Which of these 14 crystals that contain cadmium has a minimum direct gap of 2.65 eV, give or take 0.08 eV? One candidate at a time, TASK calculations in VASP answer that. For the structures themselves, a prior relaxation with HSE06 was used.

Below is the mean atomic mass of each candidate, which is known in advance.

```
candidate	structure	mean atomic mass (u)
Mg5CdO6	P-6m2	27
Cd4HgTe4Se	Imm2	124
AlCdAsSe	R3m	73
ZnCdSi2As4	I-4	67
CdGeN2	Pna2_1	53
Cd3Hg2SeS4	I-4m2	95
CdPb4Te5	C2/m	158
Sr3CdO4	Pm-3m	55
AlCdNO	Pmc2_1	42
CdP2	Pna2_1	58
Mg2CdSe3	Cc	66
CdTe	zinc blende	120
CdHgS2	Pna2_1	94
CdS	zinc blende	72
```

To pick the next candidate, it helps that earlier results for crystals that contain cadmium show the minimum direct gap mostly falling as the mean atomic mass rises: a higher mean atomic mass tends to mean a smaller minimum direct gap. I began with CdPb4Te5 and got a minimum direct gap of 1.74 eV. That is too low, so a crystal with a lower mean atomic mass comes next: CdTe, whose mean atomic mass is 120 u. It gives 1.90 eV. Since the result is below the target, I picked CdHgS2, with a lower mean atomic mass of 94 u, and got 1.47 eV. That moved away from the target for CdHgS2, so the rule based on mean atomic mass clearly has limits. To bring the value up, AlCdNO is next, as its mean atomic mass is lower (42 u). The result is 2.67 eV. This crystal matches 2.65 eV within tolerance, which ends the search.